Search for a target elastic constant C11 among crystals of space group P4/mmm

Which of 13 crystals of space group P4/mmm has an elastic constant C11 of 118.87 GPa, to within 10.00 GPa? The elastic constant C11 is obtained candidate by candidate from SevenNet-l3i5 calculations in SevenNet. Earlier calculations give the volume per atom of each candidate, as listed in the following table.

\begin{tabular}{lr}
\hline
candidate & volume per atom (Å³) \\
\hline
BaZrAl2O6 & 10.8 \\
BaSrHf2O6 & 14.5 \\
ZrVC2 & 11.3 \\
Sr3Fe2NiO6 & 14.3 \\
Ba2MnCdO4 & 17.9 \\
BaHf2SnO6 & 14.5 \\
SrCaCu2Se4 & 23.2 \\
Ba3Hf2TaO9 & 14.6 \\
CaSn2PbO6 & 13.7 \\
TiNbRu2 & 15.3 \\
LiInSe & 26.3 \\
Eu2TeS & 30.9 \\
RbLaHf2S6 & 24.4 \\
\hline
\end{tabular}

Among crystals of space group P4/mmm, a larger volume per atom has in earlier results mostly gone together with a lower elastic constant C11, and the selection follows this relation. For the first candidate, LiInSe, the calculation gives 36.19 GPa. This is too low, so a crystal with a smaller volume per atom is taken next: SrCaCu2Se4, whose volume per atom is 23.2 Å³. It gives 75.27 GPa. By a linear estimate, the target corresponds to a volume per atom of about 19.7 Å³. Ba2MnCdO4, whose volume per atom of 17.9 Å³ is nearest among the remaining candidates, yields 117.72 GPa. This crystal thus meets the target of 118.87 GPa within the tolerance and ends the search after three runs.